Tuning the lattice parameter c of Si3GeO8 (Pmmm) through the share of Si replaced by Sn

The question is at which share of Si replaced by Sn the lattice parameter c of Si3GeO8 (Pmmm) reaches 6.1134 Å, to within 0.0200 Å. Calculations with LAMMPS at the rigid-ion Morse level are used to answer it. Calculations are, however, available only at 0, 33.3, 66.7 and 100 %, so the answer must be drawn from these settings alone.

The first run, at 66.7 %, gives 6.2817 Å.

The result lies above the target, but one run cannot indicate the direction to move. A second run at 0 % gives 6.1169 Å. This agrees with the target of 6.1134 Å to within the tolerance, and the search ends after two runs.